A crystal with a minimum direct gap of 2.347 eV (tolerance 0.060 eV) is sought among 8 crystals of space group Pm that contain nitrogen. Each candidate is calculated in turn, using r2SCAN in VASP. Prior to these calculations, all structures had been relaxed with PBEsol. The mean atomic mass, already known, is listed for each candidate:

| candidate | mean atomic mass (u) |
|---|---|
| Zr3Si3N8 | 34 |
| Sc2Al3B3N8 | 20 |
| ZrSi5N8 | 25 |
| SiGeSnN4 | 39 |
| ZrZnAl2N4 | 33 |
| AlGaPN | 35 |
| TiSiGeN4 | 29 |
| YAlN2 | 36 |

Previous results show that, for crystals of space group Pm that contain nitrogen, the mean atomic masses and minimum direct gaps mostly move in opposite directions: a higher mean atomic mass goes with a smaller minimum direct gap. The choice was made accordingly.

TiSiGeN4 is calculated first: 2.696 eV. The value exceeds the target. A higher mean atomic mass is chosen, that of Zr3Si3N8 (34 u), giving 2.323 eV. This crystal is the one sought, and the search ends here.